On the biaxial strain in the (111) plane required for a given mean nearest-neighbour distance of MgO (rock salt)

The aim is to find the biaxial strain in the (111) plane at which the mean nearest-neighbour distance of MgO (rock salt) equals 2.133 Å, within a tolerance of 0.003 Å. The calculations use RPBE in SIESTA. The set of settings at which calculations were possible is limited to -2.4, -1.2, 0, +1.2 and +2.4 %.

The first calculation, at -1.2 %, gives 2.146 Å. At this stage the result is too high. It is known that stretching a crystal usually moves its atoms apart, and the search therefore moves to -2.4 %. This setting gives 2.131 Å. This lies within the tolerance around the target of 2.133 Å, and the search ends after two runs.